The aim is to identify, among 13 films that contain strontium, one with an ionisation energy of 5.242 eV (within 0.200 eV), calculating candidates one after another with HSE06@PBE in GPAW. All crystal structures were relaxed beforehand with r2SCAN.

The band gap of each candidate, known from earlier calculations, is listed in the following table.

| candidate | crystal structure | film | band gap (eV) |
|---|---|---|---|
| SrSnTe2(001) | – | 13 Å, Sn at the surface | 1.083 |
| Sr3As4(010) | Fdd2 | 8.9 Å | 1.238 |
| SrH2(001) | Pnma | 10.8 Å | 4.026 |
| SrS(110) | rock salt | 16.9 Å | 3.167 |
| SrSnS2(010) | P2_1/c | 11.7 Å | 2.248 |
| SrCaOsH6(110) | F-43m | 7.8 Å | 2.861 |
| BaSrTe2(001) | – | 13 Å, Ba at the surface | 2.339 |
| Sr2MgWO6(100) | I4/m | 5.5 Å | 4.612 |
| SrGaSiH(11-20) | P3m1 | 4.2 Å | 1.100 |
| Sr2SeS(110) | P4/mmm | 15.5 Å | 3.390 |
| SrWO4(001) | I4_1/a | 5.9 Å | 6.343 |
| SrBi2O6(11-20) | P-31m | 8.4 Å | 2.304 |
| SrHBr(100) | P4/nmm | 12.5 Å | 4.725 |

The choice of candidates was guided by earlier results for films that contain strontium, in which those with a larger band gap mostly show a higher ionisation energy.

For Sr3As4(010), the first candidate, the result is 3.616 eV. Below target. Next is SrCaOsH6(110), chosen for its larger band gap (2.861 eV), with the result 4.797 eV. The linear estimate based on the last two results is a band gap of about 3.473 eV. Of the candidates not yet calculated, Sr2SeS(110) (3.390 eV) lies nearest and yields 5.222 eV. Hence this crystal is the one being looked for, and no further candidates need to be examined.